It was to be determined at which pressure the mean nearest-neighbour distance of Ba2SrSi6N2O12 (P3) comes to 1.754 Å within 0.001 Å. Calculations were performed with MACE at the MACE-MPA-0 level. Calculations can be performed only at the following settings: 0, 3, 6 and 12 GPa.

At 3 GPa, a value of 1.776 Å was obtained in the first run.

A value that is too high has been obtained up to this point. Since pressure usually brings the atoms closer together, the setting 12 GPa is selected next, and the result is 1.754 Å. The target of 1.754 Å is thus met within the tolerance, and the search is ended after two runs.